## A screen of crystals that contain indium by effective electron mass

Which of 14 crystals that contain indium has an effective electron mass of 0.212 mₑ, within 0.020 mₑ? The effective electron mass is calculated for one candidate at a time. The calculations use SCAN in VASP. The structures came from an earlier relaxation. That relaxation used r2SCAN.

For each candidate, the band gap has already been calculated. The values are collected below.

| candidate | band gap (eV) |
|---|---|
| ScInO3 (R-3c) | 2.48 |
| AlGa5In2As8 (Cm) | 0.30 |
| AlGa2InP4 (Amm2) | 1.59 |
| Al2In4SbAs5 (Cm) | 0.40 |
| Sc3InN4 (P2_1/m) | 1.22 |
| In4SiO8 (C2/m) | 1.66 |
| Al2GaIn2B3P8 (Pm) | 0.72 |
| AlIn7P8 (P-42m) | 1.25 |
| LaYIn2O6 (P4/mmm) | 2.08 |
| GaInO3 (R-3c) | 2.06 |
| LuInO3 (R-3c) | 1.86 |
| Al5GaIn2As8 (Imm2) | 1.00 |
| AlIn2As2P (Imm2) | 0.89 |
| GaIn4AsP4 (R3m) | 0.37 |

Among crystals that contain indium, a larger band gap mostly goes with a larger effective electron mass. Earlier results show this. We use it to pick the next candidate.

The first calculation is for AlGa5In2As8. It gives an effective electron mass of 0.029 mₑ. The value falls short. So the search moves to a larger band gap. Next is Al5GaIn2As8, with 1.00 eV. It yields 0.120 mₑ. Use a straight line through the two latest results. It suggests a band gap of about 1.71 eV. The nearest candidate left is In4SiO8, at 1.66 eV. It gives 0.248 mₑ. A straight line through the last two results puts the target at a band gap of about 1.47 eV. Among the crystals left, AlGa2InP4 comes nearest, at 1.59 eV. It gives 0.201 mₑ. This crystal meets the target of 0.212 mₑ. The search is complete.